# Finding the share of Ge replaced by Si that gives Ge (Cmcm) a target maximum zone-centre vibration frequency

Question: at which share of Ge replaced by Si does the maximum zone-centre vibration frequency of Ge (Cmcm) reach 507.4 cm⁻¹, within 4.0 cm⁻¹? Calculations with PET-OMat-S in UPET answer it. Runs are available only at 0, 25, 50, 87.5 and 100 %.

Run 1 at 0 % gives 276.8 cm⁻¹.

The first run used the setting at the end of the range, and its value was too low. Only settings on one side remain. The next run uses 25 % and gives 377.1 cm⁻¹.

A straight line through the two latest runs meets the target at about 57 %. At 50 %, the nearest setting, the run gives 397.5 cm⁻¹.

Still short of the target, in the right direction. The next run is at 100 %, giving 506.5 cm⁻¹.

This meets the target. At 100 % the value is 506.5 cm⁻¹. The search took four runs.

Each run from the text above is listed here in the order it was done.

\begin{tabular}{lr}
\hline
share replaced (\%) & max. vibration at Γ (cm⁻¹) \\
\hline
0 & 276.8 \\
25 & 377.1 \\
50 & 397.5 \\
100 & 506.5 \\
\hline
\end{tabular}